The transverse strain of CaPbSb4O12 (P-31m) depends on the strain along [1-100] under uniaxial stress, and PBEsol runs in GPAW are used to find where it reaches 0.61 %, within 0.07 %. The workflow accepts -2, -1, +1 and +2 % as settings and no others.

The initial run is made at +1 % and gives −0.36 %. The result is too low, and because a crystal that is stretched in one direction usually shrinks across it, the search moves to −2 %. This run gives 0.74 %. The target lies between the results at −2 % and +1 %, so the next run is at −1 %, between them. It gives 0.37 %. Between −2 % and −1 % the result passes the target of 0.61 %, but both values stay outside the tolerance and no further setting is available. The best result is 0.74 %, at −2 %. A straight line through the two results reaches the target at about −1.6 %.